Goal: an ionisation energy of 5.679 eV, within 0.100 eV, among 17 films with (010) faces. Method PBE, program GPAW, one crystal per run.

Known values of mean nearest-neighbour distance from previous calculations, per candidate:

| candidate | crystal structure | film | mean nearest-neighbour distance (Å) |
|---|---|---|---|
| TaTlS3(010) | Pnma | 3.5 Å | 2.408 |
| BiSeI(010) | Pnma | 6.3 Å | 2.817 |
| Al4As3F3(010) | Cm | 5.9 Å | 2.074 |
| ZnHg2Te3(010) | Imm2 | 6.9 Å | 2.728 |
| Ga2Se3(010) | – | 12 Å, Se at the surface | 2.401 |
| AlGa3Bi2As2(010) | Cm | 10.8 Å | 2.558 |
| SnO2(010) | Pbcn | 5.8 Å | 2.009 |
| AlAgTeSe(010) | Cc | 13.2 Å | 2.540 |
| Ga3Sb2As(010) | Imm2 | 6.4 Å | 2.576 |
| ZnSnAsP(010) | Cc | 12.3 Å | 2.447 |
| Ag2GeS3(010) | Cmc2_1 | 7.0 Å | 2.297 |
| Ga3AlAs4(010) | Cm | 8.2 Å | 2.474 |
| Ga2S3(010) | Cc | 13.1 Å | 2.269 |
| LiInSe2(010) | Pna2_1 | 4.3 Å | 2.503 |
| ZrHfO4(010) | Pc | 15.9 Å | 2.035 |
| TiO2(010) | Pnma | 5.7 Å | 1.822 |
| Zn2CdSe2S(010) | Cm | 6.1 Å | 2.393 |

Among films with (010) faces, those with a larger mean nearest-neighbour distance have mostly had a lower ionisation energy in earlier results, so the search uses mean nearest-neighbour distance as a guide. Began with Ga2Se3(010), which gives 5.447 eV. This is too low, so the next candidate has a smaller mean nearest-neighbour distance: Ag2GeS3(010), with 2.297 Å. It gives 5.744 eV. This is the crystal sought. Search closed.